# A target shear modulus among crystals of 5 elements

Among 12 crystals of 5 elements, the aim is to find one with a shear modulus of 31 GPa, within 2 GPa. The shear modulus is calculated with PET-OMAD-S in UPET 0.3.1, one candidate at a time.

Previous calculations have determined the mean nearest-neighbour distance of all candidates. The table gives these results.

| candidate | structure | mean nearest-neighbour distance (Å) |
|---|---|---|
| TaNbWMoAs8 | Cm | 2.563 |
| Al2GaBP2N2 | Pm | 1.867 |
| ScAlGaIn3N6 | Cm | 2.000 |
| MgTiAlInN4 | P3m1 | 2.003 |
| CsRbZrI3Br3 | C2 | 2.915 |
| Cd2Ag4GeSnS8 | Pm | 2.391 |
| ZnCd2HgSe2S2 | R3m | 2.479 |
| AlGaIn3As3P2 | Cm | 2.468 |
| Li2YSbTe3Se | Pm | 2.798 |
| Ga4Cu2P2Se3S | C2 | 2.326 |
| Cd2Cu4Sn2Te7S | Cm | 2.527 |
| AlGaIn5BP8 | Pm | 2.331 |

Earlier work on crystals of 5 elements links the mean nearest-neighbour distance to the shear modulus inversely. Where the mean nearest-neighbour distance is larger, the shear modulus mostly falls. This guides the selection. The search starts with MgTiAlInN4, which gives 67 GPa. Since the result is too high, a candidate with a larger mean nearest-neighbour distance is chosen. AlGaIn3As3P2 has a mean nearest-neighbour distance of 2.468 Å and gives 31 GPa. This is the crystal that was looked for. No further candidate needs to be examined.